**Crystals that contain platinum with a chosen quasiparticle mass enhancement**

Which of these 11 crystals that contain platinum has a quasiparticle mass enhancement of 2.401, within 0.050? The quasiparticle mass enhancement is calculated with PBEsol+DMFT in w2dynamics 1.1.5 on the bands of Quantum ESPRESSO 7.5, one candidate at a time. The crystal structures were relaxed with r2SCAN before these calculations. The DMFT results are for the paramagnetic state at 600 K. The maximum lasting d-shell moment of each candidate comes from earlier calculations and is collected in the following table.

```
candidate          max. lasting moment of a d shell (μB)
VPt2 (Immm)                                        0.300
NbPt2 (I4/mmm)                                     0.113
Co2NiPt5 (I4/mmm)                                  1.650
NbAl5Pt2 (I4/mmm)                                  0.166
VPt8 (I4/mmm)                                      0.318
NiPtSi2 (Pmn2_1)                                   0.039
Zn2PdPtO4 (R-3m)                                   0.065
PdPt (R-3m)                                        0.096
Co6NiPt (Pmm2)                                     0.978
Ni2Pt2W (C2/m)                                     0.102
Pt2WMo5 (P-4m2)                                    0.141
```

As a guide, earlier results show that crystals that contain platinum with a larger maximum lasting d-shell moment mostly have a larger quasiparticle mass enhancement.

The first crystal calculated is Pt2WMo5. Its quasiparticle mass enhancement is 1.105. Too low. Moving to a larger maximum lasting d-shell moment, the next choice is Co6NiPt (0.978 μB), which yields 2.378. So this is the crystal in question, and the search stops after two runs.